We want the pressure at which P4S5 (P2_1/m) has a minimum direct gap of 1.93 eV, to within 0.01 eV, and we find it with rev-vdW-DF2 calculations in VASP. The possible settings are 0, 1, 2 and 3 GPa. Runs at other values are not an option.

The search opens at 0 GPa, with a result of 2.11 eV.
The opening run sat at one end of the range of settings, and its value was too high. With only one direction left to explore, we move to 1 GPa, which produces 2.01 eV.
On a straight line through the last two points, the target sits at about 1.8 GPa. The closest setting available is 2 GPa, with a result of 1.93 eV.
That is within the tolerance, so the search ends here after three runs.

All of the runs mentioned so far are collected below, in the order they were done.

```
pressure (GPa)  minimum direct gap (eV)
0                                  2.11
1                                  2.01
2                                  1.93
```